Calculations with PW91 in Quantum ESPRESSO are used to determine the pressure at which InBSbP (R3m) attains a band gap of 0.44 eV, to within 0.01 eV. All structures had first been relaxed with PBEsol, and the present calculations were carried out on these relaxed structures. Only the settings 0, 1.5, 3 and 6 GPa are open to calculation, which means that the value in question has to be located within this fixed set.

At 0 GPa, the starting point, the result is 0.48 eV. The search began at an end of the available settings, where the result proved too high. With every remaining option on the opposite side, the natural next step was 1.5 GPa, and it produced 0.45 eV. This lies within the tolerance, and the search ends here.